Among 11 crystals of space group P-3m1, the task is to find one with a minimum direct gap of 1.437 eV, within 0.100 eV. Candidates were run with optB86b-vdW in VASP 6.6.1, one by one. Be aware that the structures were not relaxed with the same method. The relaxation was done earlier with PBEsol.

Below are the candidates with their mean atomic mass, a property known in advance.

| candidate | mean atomic mass (u) |
|---|---|
| Ce2TiO6 | 47.1 |
| Mg2TiO4 | 22.9 |
| Mg2GeO4 | 26.5 |
| Sr3As2 | 82.5 |
| Rb4HfPtBr12 | 93.0 |
| Mg2SiO4 | 20.1 |
| Rb4ZrPtBr12 | 88.2 |
| Ce2ZrO6 | 51.9 |
| Mg2SnO4 | 33.0 |
| Rb4TiPtBr12 | 85.8 |
| AlGaCu2O4 | 36.0 |

Earlier data on crystals of space group P-3m1 point the way here. Those with a higher mean atomic mass mostly show a smaller minimum direct gap.

The search begins with Mg2SiO4, which gives 4.843 eV.

Above the target, so the search turns to a higher mean atomic mass. For Rb4ZrPtBr12, with a mean atomic mass of 88.2 u, the result is 1.430 eV.

That settles it. This crystal is the one looked for, after two runs in total.